The biaxial strain in the (001) plane at which AlSb (zinc blende) has the wanted mean nearest-neighbour distance

Goal: find the biaxial strain in the (001) plane at which AlSb (zinc blende) has a mean nearest-neighbour distance of 2.6908 Å (±0.0010 Å). All runs used MACE-MPA-0 in MACE 0.3.16. Runs are only available at -0.8, 0, +0.8 and +1.6 %.

At 0 % the result is 2.6883 Å. Stretching a crystal usually moves its atoms apart. With the current value too low, that points to +0.8 %, and the run there gives 2.6949 Å. Neither 0 % nor +0.8 % gets within the tolerance of the target, although 2.6908 Å lies between their results and no setting exists between them. 0 % is closest with 2.6883 Å, and interpolating between the two gives about +0.30 %.